## Screening of crystals of space group Pm that contain silicon for a target volume per atom

Among 14 crystals of space group Pm that contain silicon, a crystal with a volume per atom of 17.59 Å³ within 0.50 Å³ is sought. The candidates are calculated one after another with PET-MAD-S 1.6 in UPET 0.3.1.

Each candidate's mean atomic mass, already known, is given in the table below.

| candidate | mean atomic mass (u) |
|---|---|
| Si6Ge3Sn7 | 76.09 |
| Pd3PtSi3Ge | 83.90 |
| Hf3Pt4Si | 167.98 |
| ZrHf3SiCN2 | 86.85 |
| Si5C3 | 22.06 |
| Ti3Si3N8 | 24.28 |
| Ta2W2Si5Ge3 | 90.66 |
| SiGeSn | 73.14 |
| Zr5Hf3Si8 | 76.02 |
| HfNb3Si2Ge2 | 82.33 |
| Zr2Si3GeN8 | 32.24 |
| Ni3IrSi3Ge | 65.65 |
| TaNbW2Si6Ge2 | 79.61 |
| Si5GeSn2C4 | 41.54 |

Among crystals of space group Pm that contain silicon, a higher mean atomic mass has been found in earlier results to go mostly with a larger volume per atom, and the selection was guided accordingly.

1. The first crystal examined is Si6Ge3Sn7, and its volume per atom is 26.90 Å³.
2. The value is too high, and Si5C3, having a lower mean atomic mass of 22.06 u, is therefore examined. It gives 12.58 Å³.
3. A straight line through the last two results places the target at a mean atomic mass of about 40.96 u. Of the remaining candidates, Si5GeSn2C4 comes nearest (41.54 u) and gives 15.00 Å³.
4. Linear estimation based on the previous two results points to a mean atomic mass of about 62.39 u. Accordingly, Ni3IrSi3Ge, with 65.65 u, is calculated next, giving 12.95 Å³.
5. The result for Ni3IrSi3Ge moved away from the target, contrary to the rule of thumb, so the mean atomic mass alone does not decide the outcome. The search is nevertheless continued. To raise the result, a crystal with a higher mean atomic mass is selected: Zr5Hf3Si8 (76.02 u). Its calculation yields 17.41 Å³.

The target of 17.59 Å³ is reached within the tolerance, and the search was completed after five runs with this crystal.